Which of the crystals of space group Pm-3m has the wanted density

The task is to find, among 12 crystals of space group Pm-3m, one with a density of 4.3 g/cm³, within 0.1 g/cm³. Candidates are calculated one by one with CHGNet 0.3.0 in the chgnet package. For guidance, here is the known mean atomic mass of each candidate:

```
candidate  mean atomic mass (u)
Sr3PbO                    97.21
Se                        78.97
Te                       127.60
ZnFe3C                    48.99
S                         32.06
Lu3InN                   130.75
La3InN                   109.11
Mg3NiO4                   24.45
BaB6                      28.88
Gd3AlC                   102.15
Sb                       121.76
MgCo3C                    42.62
```

Earlier results for crystals of space group Pm-3m show that a higher mean atomic mass mostly goes with a higher density. This guides the choice among these candidates.

The first candidate is ZnFe3C. Its density comes out at 7.5 g/cm³. Above target. We move to a lower mean atomic mass and calculate Mg3NiO4, at 24.45 u. This gives 4.3 g/cm³. The result matches the target within the tolerance. The search ends with this crystal after two runs.